# A worked search: matching a target minimum direct gap among crystals that contain bismuth

The task is to pick, from 15 crystals that contain bismuth, the one whose minimum direct gap is 0.82 eV within 0.20 eV. We work through the candidates one by one, using r2SCAN in VASP. The geometry of each crystal comes from an earlier relaxation with PBEsol, a separate method.

Before starting, it helps to list what we already know: the mean atomic mass of every candidate.

```
candidate,mean atomic mass (u)
Bi4PIO4 (C2/m),105.8
BaLiBi (P-6m2),117.8
ScAl2BiO6 (P4/mmm),40.4
TaSn2BiO6 (Fm-3m),72.3
NbBiO4 (P-4m2),61.0
KSrHfBiO6 (F-43m),61.0
NbBiH2O6 (R-3),40.0
Al5In3Bi2Sb4P2 (Cm),90.4
Ge2Bi2Te4Se (Cm),128.1
ScAlBi2O6 (C2/m),58.6
Sc2BiF9 (Cmmm),39.2
KSn2BiO6 (Amm2),58.1
K4BiPCl12 (R-3m),45.7
KHf2BiO6 (Amm2),70.1
AgBiO2 (C2/m),87.2
```

Earlier results tell us something helpful about crystals that contain bismuth: those with a higher mean atomic mass mostly have a smaller minimum direct gap. We let this guide the search.

Starting with Ge2Bi2Te4Se, we get a minimum direct gap of 0.47 eV. The result is below the target. Following the rule of thumb, we move to a lower mean atomic mass and choose BaLiBi (117.8 u), which gives 0.71 eV. This crystal matches the target closely enough, and the search is complete.